Our search covers 8 crystals that contain copper. The target is an elastic constant C12 of 60.40 GPa with a tolerance of 2.00 GPa. Each step is one calculation with PET-MAD-S 1.6+D3(BJ) in UPET. The formation energy of each candidate has been calculated before. These results are collected below.

```json
[
  {"candidate": "CuBiAsCl", "structure": "P3m1", "formation energy (eV/atom)": -0.288},
  {"candidate": "GaCu2BSe4", "structure": "I-4", "formation energy (eV/atom)": -0.371},
  {"candidate": "CdCu2SiSe4", "structure": "I-42m", "formation energy (eV/atom)": -0.460},
  {"candidate": "CuBiSbCl", "structure": "P3m1", "formation energy (eV/atom)": -0.218},
  {"candidate": "Cu2HgSiS4", "structure": "I-42m", "formation energy (eV/atom)": -0.557},
  {"candidate": "K5CuS3", "structure": "P-62m", "formation energy (eV/atom)": -1.083},
  {"candidate": "Zn2GaCuS4", "structure": "I-42m", "formation energy (eV/atom)": -0.913},
  {"candidate": "GaCuTeS", "structure": "R3m", "formation energy (eV/atom)": -0.469}
]
```

For crystals that contain copper, earlier results suggest a pattern. Where the formation energy is higher, the elastic constant C12 is mostly lower. We let this guide the search.

We begin with CuBiAsCl. Its elastic constant C12 comes out as 24.12 GPa.

The value is below the target. We therefore choose Zn2GaCuS4, which has a lower formation energy of -0.913 eV/atom, and obtain 65.69 GPa.

Too high. To bring the value down, we move to a higher formation energy. The next candidate is Cu2HgSiS4 with -0.557 eV/atom, and it gives 72.18 GPa.

The result for Cu2HgSiS4 moved away from the target, against the rule of thumb. So the formation energy is not all that matters. The search goes on. We are above the target, so the next crystal should have a higher formation energy. GaCu2BSe4 fits, with -0.371 eV/atom, and gives 60.78 GPa.

That is close enough to 60.40 GPa, and the search ends with this crystal.